We look among 10 crystals that contain gallium for one with a band gap of 3.937 eV, to within 0.100 eV. Each candidate is calculated separately with PBEsol in SIESTA 5.4.2. We already have the mean atomic mass for all candidates, as listed here.

```
candidate           mean atomic mass (u)
GaIn3O6 (Cm)                          51
Ga2AgAuS4 (I-4)                       72
GaSb (zinc blende)                    96
Ga2InN3 (C222_1)                      49
Al7GaN8 (Cm)                          23
GaAg6Sb (Pmm2)                       105
Y2AlGaO6 (P-6m2)                      37
Ga9Pb (C2)                            83
GaAl3N4 (R-3m)                        26
Li2GaAu (F-43m)                       70
```

For crystals that contain gallium, previous results indicate that the band gap mostly falls as the mean atomic mass rises: a higher mean atomic mass tends to mean a smaller band gap. The choice of candidate follows this trend.

Run 1: Ga2InN3, giving 0.865 eV.

Too low. We move to a crystal with a lower mean atomic mass, namely Al7GaN8 (23 u), which gives 3.906 eV.

This is close enough to the target, and the search among the candidates ends here after two runs.